We calculate the entropy at 298 K of TiB2 (P6/mmm) with PET-OMAD-S in UPET 0.3.1 at several values of the share of Ti replaced by Ta, and stop when it reaches 16 J/(K·mol of atoms) within 1 J/(K·mol of atoms). We restrict the search to 0, 33.3, 66.7 and 100 %, since the setup allows runs at these settings only.

We start at 0 % and get 9 J/(K·mol of atoms).

Because the first run starts at the end of the available range and falls short of the target, the search continues only on the remaining side. Setting 33.3 % follows and yields 11 J/(K·mol of atoms).

We keep the direction and extend the step to 66.7 %. The result is 13 J/(K·mol of atoms).

The change goes the right way but does not reach the target yet. A run further on, at 100 %, gives 16 J/(K·mol of atoms).

This lies within the tolerance, and the search closes after four runs.